Using SIESTA with RPBE, we calculate the band gap of 13 crystals that contain tin, one at a time, looking for a value of 1.387 eV within 0.200 eV. Each crystal structure was first relaxed with PBEsol, and the calculations were then performed on the relaxed structures.

The table below lists the mean atomic mass of each candidate, which is already known.

| candidate | mean atomic mass (u) |
|---|---|
| Sn3N4 (P31c) | 58.88 |
| CdSnSbI (Pmmn) | 119.94 |
| ZnSnO3 (R32) | 46.42 |
| Sr2HfSnO6 (Fm-3m) | 56.84 |
| Sr2TiSnO6 (Fm-3m) | 43.78 |
| Mn3Sn (P6_3/mmc) | 70.88 |
| CdSnPbTe3 (I4mm) | 136.85 |
| InAg2Sn (P3m1) | 112.32 |
| Mg3ZnSi2Sn2O12 (R3) | 31.19 |
| MgZn3Si2Sn2O12 (R3) | 35.30 |
| Cs2SnBr6 (Fm-3m) | 95.99 |
| Sr2ZrSnO6 (Fm-3m) | 48.12 |
| Cu2AgSn (P-6m2) | 88.42 |

To guide the choice, we rely on earlier results for crystals that contain tin: where the mean atomic mass is higher, the band gap is mostly smaller. The first candidate is Sr2HfSnO6, whose band gap comes out at 4.172 eV. The result is above the target, so we move to a crystal with a higher mean atomic mass. We choose InAg2Sn (112.32 u), which gives 0.000 eV. A linear estimate from the last two results suggests a mean atomic mass of about 93.88 u. Among those left, Cs2SnBr6 is nearest, with 95.99 u. Its result is 1.410 eV. That matches the target of 1.387 eV within the tolerance, and the search is complete after three runs.